**A screen of crystals that contain nitrogen for a chosen band gap**

Which of 14 crystals that contain nitrogen has a band gap of 2.290 eV, within 0.100 eV? We calculate the band gap one candidate at a time with rSCAN in VASP 6.6.1. The structures had been relaxed beforehand with PBEsol. Each candidate's mean atomic mass is known beforehand and given below.

\begin{tabular}{lrr}
\hline
candidate & structure & mean atomic mass (u) \\
\hline
ZnGeN2 & R-3m & 41.51 \\
ScGaN2 & R-3m & 35.67 \\
HfV3N4 & P4/mmm & 48.42 \\
Ru2WN3 & P-6m2 & 71.33 \\
Zr3N2O3 & Cmc2\_1 & 43.71 \\
AlIn3N4 & Cm & 53.43 \\
TaNbN2 & P3m1 & 75.47 \\
ZrHf2TiN4 & Cm & 69.01 \\
CuAgN & P-6m2 & 61.81 \\
MgGaInSnN4 & Pm & 47.95 \\
BC2N & P222\_1 & 12.21 \\
YSc4InN6 & C2/m & 38.97 \\
BN & zinc blende & 12.41 \\
Si3Ge3N8 & R-3m & 29.59 \\
\hline
\end{tabular}

For crystals that contain nitrogen, earlier results mostly pair a higher mean atomic mass with a smaller band gap. Candidates are picked with this in mind.

1. We start with ScGaN2, which gives 1.874 eV.
2. Below target, so we choose a lower mean atomic mass. Si3Ge3N8 (29.59 u) gives 2.250 eV.

Here the search ends, since this is the crystal that was looked for.